The task was to find the biaxial strain in the (001) plane at which the mean nearest-neighbour distance of AlBN2 (P-4m2) reached 1.720 Å, within 0.002 Å. This was answered with calculations using LDA in SIESTA 5.4.2. Calculations were possible only at 0, +1.5, +3 and +4.5 %, so the search was restricted to these settings.

At 0 %, the first calculation gave 1.682 Å. So far the value had been too low. It is established that stretching a crystal usually moves its atoms apart, so +1.5 % was chosen for the next run, and it gave 1.695 Å.

The last two runs, joined by a straight line, pointed to about +4.4 %. The next run was therefore made at +4.5 %, the nearest available setting, and gave 1.719 Å. This was within the tolerance, and the search ended there.